**Matching a wanted band gap within a set of films that contain gallium**

This brief records a search among 12 films that contain gallium for a band gap of 2.746 eV (tolerance 0.100 eV). Each candidate is calculated in turn with the unnamed code at the r2SCAN level.

Values of the mean nearest-neighbour distance, known from earlier calculations, are listed for all candidates below.

| candidate | crystal structure | film | mean nearest-neighbour distance (Å) |
|---|---|---|---|
| Ga2AgAsSe2(100) | I-4m2 | 6.0 Å | 2.44 |
| AlGaO3(11-20) | R-3 | 4.9 Å | 1.83 |
| Sc3GaN4(100) | I4/mmm | 4.5 Å | 2.10 |
| GaAlP2(11-20) | P3m1 | 5.8 Å | 2.33 |
| GaAg2BS4(100) | I-4 | 13.7 Å | 2.13 |
| Ga2In3As5(100) | Imm2 | 8.4 Å | 2.51 |
| GaFe3(311) | Cu3Au type | 5.4 Å | 2.48 |
| GaPt(001) | – | 8 Å, Pt at the surface | 2.54 |
| AlGaIn2Sb4(010) | Cm | 4.5 Å | 2.66 |
| GaInO3(0001) | R-3 | 18.8 Å | 1.98 |
| NbGaO4(100) | I-4m2 | 3.8 Å | 1.88 |
| Ga2O3(001) | C2/m | 22.6 Å | 1.85 |

In earlier results for films that contain gallium, the mean nearest-neighbour distance and the band gap mostly move in opposite directions, so that a larger mean nearest-neighbour distance tends to accompany a smaller band gap. This informs the choice of candidate.

1. The first candidate is Ga2In3As5(100), with a band gap of 1.344 eV.
2. The result is too low, so a crystal with a smaller mean nearest-neighbour distance is taken next: GaAg2BS4(100), with a mean nearest-neighbour distance of 2.13 Å. It gives 1.506 eV.
3. The value lies below the target. Moving to a smaller mean nearest-neighbour distance, the next choice is AlGaO3(11-20) (mean nearest-neighbour distance: 1.83 Å), with the result 2.758 eV.

Since the value is sufficiently close to the target of 2.746 eV, this is the crystal that was being looked for. The search required three runs.